## Target formation energy in crystals of space group Pmmm that contain germanium

Which of 10 crystals of space group Pmmm that contain germanium has a formation energy of −0.429 eV/atom within 0.100 eV/atom? Candidates calculated in turn with PBEsol using VASP.

Candidates with their mean nearest-neighbour distance, as calculated before:

```json
[
  {"candidate": "Ta4Si3Ge", "mean nearest-neighbour distance (Å)": 2.580},
  {"candidate": "ZrNbSiGe", "mean nearest-neighbour distance (Å)": 2.671},
  {"candidate": "V2GeSn", "mean nearest-neighbour distance (Å)": 2.629},
  {"candidate": "Zr2SiGeS8", "mean nearest-neighbour distance (Å)": 2.384},
  {"candidate": "Zr2SiGeSe8", "mean nearest-neighbour distance (Å)": 2.532},
  {"candidate": "Zr2SiGeO8", "mean nearest-neighbour distance (Å)": 1.924},
  {"candidate": "Zr2HfGeO8", "mean nearest-neighbour distance (Å)": 2.014},
  {"candidate": "Zr2SiGeTe8", "mean nearest-neighbour distance (Å)": 2.771},
  {"candidate": "Ti2Ta2Si3Ge", "mean nearest-neighbour distance (Å)": 2.575},
  {"candidate": "HfTi2GeO8", "mean nearest-neighbour distance (Å)": 1.948}
]
```

Among crystals of space group Pmmm that contain germanium, those with a larger mean nearest-neighbour distance have mostly had a higher formation energy in earlier results, so the search uses mean nearest-neighbour distance as a guide.

The first candidate, Zr2HfGeO8, gives −3.033 eV/atom. Below target, so larger mean nearest-neighbour distance next: ZrNbSiGe, mean nearest-neighbour distance 2.671 Å, gives −0.474 eV/atom. That meets the target of −0.429 eV/atom, so this crystal is the one looked for. Stopped after two runs.